### Identification of a crystal with a specified minimum direct gap among crystals that contain germanium

Among 9 crystals that contain germanium, a crystal with a minimum direct gap of 0.4 eV (tolerance 0.1 eV) was sought. Each candidate was calculated in turn with G0W0@HSE06 in VASP 6.6.1. All calculations used structures previously relaxed at the r2SCAN level.

The mean atomic mass was known for each candidate in advance:

| candidate | structure | mean atomic mass (u) |
|---|---|---|
| In2CdGeP4 | I-42m | 67.32 |
| Zr2SiGeO8 | I-4m2 | 34.26 |
| Si3Ge | R3m | 39.22 |
| SiGe | Pmma | 50.36 |
| SiGe | P-6m2 | 50.36 |
| ZrHf2GeO8 | C2/m | 54.07 |
| Ge3Te2Se | P-3m1 | 92.01 |
| SiGe | P-3m1 | 50.36 |
| Mg2GeSnS6 | R3 | 43.23 |

Previous results for crystals that contain germanium had shown that a higher mean atomic mass was mostly accompanied by a smaller minimum direct gap, and the next pick was based on this.

The initial candidate, Si3Ge, yielded a minimum direct gap of 2.1 eV. Since the value exceeded the target, ZrHf2GeO8 was chosen for its higher mean atomic mass of 54.07 u. The result was 4.7 eV. ZrHf2GeO8 did not follow the rule of thumb: its result moved away from the target. The mean atomic mass alone was therefore not decisive, and further candidates were calculated. Since the value exceeded the target, Ge3Te2Se was chosen for its higher mean atomic mass of 92.01 u. The result was 0.4 eV. This crystal satisfied the criterion, and the search was closed.